Which of the crystals that contain zinc has the wanted band gap

The question is which of 13 crystals that contain zinc has a band gap of 0.473 eV, within 0.100 eV. The band gap is calculated for one candidate at a time with PBEsol in CP2K.

Earlier calculations provide the mean nearest-neighbour distance for all candidates, listed here.

```
candidate          mean nearest-neighbour distance (Å)
MgHfZnSnO6 (R3)                                  2.018
BaCa7Zn4S12 (Pm)                                 2.505
ZnGeAs2 (I-42d)                                  2.458
ZnGeN2 (R3m)                                     1.890
Zn2SiGeAs4 (I-4)                                 2.417
Hf4ZnPt (C2/m)                                   2.856
ZnF2 (fluorite)                                  2.168
HfZn2Ga (P4/mmm)                                 2.787
ZnNiCu2 (P4/mmm)                                 2.509
ZnAg2SnTe4 (Ama2)                                2.693
Mg3ZnO4 (P4/mmm)                                 2.121
ZnCdSe2 (P3m1)                                   2.512
ZnCd3Te2Se2 (Pm)                                 2.606
```

Earlier results for crystals that contain zinc show that those with a larger mean nearest-neighbour distance mostly have a smaller band gap. This guides the choice of the next candidate.

I start with ZnCd3Te2Se2, which gives 0.242 eV. Too low, so I pick ZnCdSe2, whose mean nearest-neighbour distance is smaller at 2.512 Å. Its result is 0.515 eV. This is the crystal that was looked for, so the search ends here.